Among 13 crystals that contain cadmium, find one with a longitudinal speed of sound of 5.368 km/s to within 0.080 km/s. Each candidate needs its own PBEsol calculation in the unnamed code.

The mean atomic mass of each candidate is known in advance. Here it is.

```
candidate      structure  mean atomic mass (u)
Y2CdSiO6             R-3                    41
Li4Cd2GeSnS8          Pm                    44
Cd2SeO             P-4m2                    80
MgZnCd2Te2Se2         P1                    91
MgZn3Cd2O6            Cm                    45
BeCd5Te4Se2         P3m1                   103
ZnCd3Te2Se2         P3m1                   102
ZnCd3Se4           P-43m                    90
Zn2CdHgSe4           R3m                    95
Cd3PbTe4           Pm-3m                   132
Cd2Ge2As3P            C2                    78
Ca2CdSe2F2         P-4m2                    56
CdSn2Se2S           P3m1                    90
```

We use a rule from earlier results for crystals that contain cadmium. A higher mean atomic mass usually comes with a lower longitudinal speed of sound. This guides the choice.

1. We begin with CdSn2Se2S. It gives 3.934 km/s.
2. That is too low. So we pick a crystal with a lower mean atomic mass: Y2CdSiO6, whose mean atomic mass is 41 u. It gives 5.934 km/s.
3. Drawing a straight line through the last two results suggests a mean atomic mass of about 55 u. Next is Ca2CdSe2F2, which comes nearest with 56 u. It returns 4.590 km/s.
4. The last two results, joined by a straight line, point to a mean atomic mass of roughly 47 u. Next: MgZn3Cd2O6 (45 u), result 5.330 km/s.

This is the crystal we were looking for.